The question here is at which biaxial strain in the (0001) plane the density of Hg5Se2S3 (R3m) reaches 7.652 g/cm³, within 0.020 g/cm³, and we answer it with MACE-MPA-0+D3(BJ) calculations in MACE. The settings open to us are -1, 0, +1 and +2 %, and no runs are possible in between.

The search begins at +2 %, where the value is 7.444 g/cm³.

Our current value is too low. Physics points the way here: stretching a crystal usually lowers its density. Following that, we moved to 0 % and obtained 7.600 g/cm³.

A straight line through the last two runs reaches the target at about -0.7 %. The nearest available setting is -1 %, and it gives 7.681 g/cm³.

We have to stop here without a match. The settings -1 % and 0 % sit next to each other, and their results bracket the target of 7.652 g/cm³, but both miss it by more than the tolerance allows. The better one is -1 %, at 7.681 g/cm³, and a straight line between them crosses the target near -0.6 %.